# Searching crystals of space group I4_1/amd that contain oxygen for a given transverse speed of sound

The search covers 11 crystals of space group I4_1/amd that contain oxygen. Goal: a transverse speed of sound of 3.4 km/s, within 0.1 km/s. Each candidate is run separately with PBE in VASP 6.6.1.

Known from earlier calculations, the volume per atom values of the candidates are as follows.

| candidate | volume per atom (Å³) |
|---|---|
| TiO2 | 11.70 |
| SnO2 | 14.23 |
| NaLaO2 | 16.69 |
| YPO4 | 12.23 |
| YBiO4 | 15.99 |
| SnSiO4 | 11.01 |
| ScAsO4 | 12.01 |
| NaLuO2 | 12.90 |
| ZrO2 | 14.59 |
| HfSiO4 | 10.97 |
| YAsO4 | 13.54 |

For crystals of space group I4_1/amd that contain oxygen, a larger volume per atom has mostly come with a lower transverse speed of sound in earlier results, and the choice uses this. A first run on YPO4 returns a transverse speed of sound of 3.8 km/s. Above target, so YAsO4 is chosen for its larger volume per atom of 13.54 Å³. It yields 3.4 km/s. With this result, the crystal sought is identified.